The target is a band gap of 6.52 eV, within 0.20 eV, and the candidates are 12 crystals of space group I-4m2. Calculations with HSE06 in the unnamed plane-wave code are run for one candidate after another. The table below lists the mean nearest-neighbour distance of each candidate, taken from earlier calculations.

| candidate | mean nearest-neighbour distance (Å) |
|---|---|
| SrZnCuGe2 | 2.691 |
| Zn3Be2SeS4 | 2.253 |
| Ti2SiGeO8 | 1.722 |
| Mg2Zn3SeS4 | 2.399 |
| Zr2SiGeO8 | 1.756 |
| BaMgAl3 | 2.902 |
| Ga3In5Sb8 | 2.720 |
| Ti4CN2 | 2.059 |
| Al2CuAsS2 | 2.330 |
| Cd3Hg2SeS4 | 2.567 |
| Mg2CdHg2Te5 | 2.815 |
| BaMgGa3 | 2.850 |

Previous results for crystals of space group I-4m2 point to a common trend, in which candidates with a larger mean nearest-neighbour distance mostly have a smaller band gap. This trend is used to pick the next candidate. The first calculation is for Mg2CdHg2Te5. Its band gap comes out as 1.26 eV. The result is below the target. The search therefore moves to a crystal with a smaller mean nearest-neighbour distance, Zr2SiGeO8 (1.756 Å), which gives 6.50 eV. With this result inside the tolerance, the crystal is identified, and the workflow stops after two runs.